We want the minimum direct gap of NaMgAs (P4/nmm) to come to 0.888 eV, within 0.007 eV, and ask which biaxial strain in the (001) plane achieves this. The answer comes from PBE calculations in GPAW. We can carry out runs at -2.4, -1.2, 0, +1.2 and +2.4 % and at no other settings.

The first run, at −1.2 %, gives 0.996 eV. Too high, then. One point says nothing about direction, so we add a run at −2.4 % and obtain 1.023 eV.

A straight line through the last two runs reaches the target at about +3.6 %. The nearest setting available is +2.4 %, which gives 0.892 eV. This meets the tolerance, and no further runs are needed.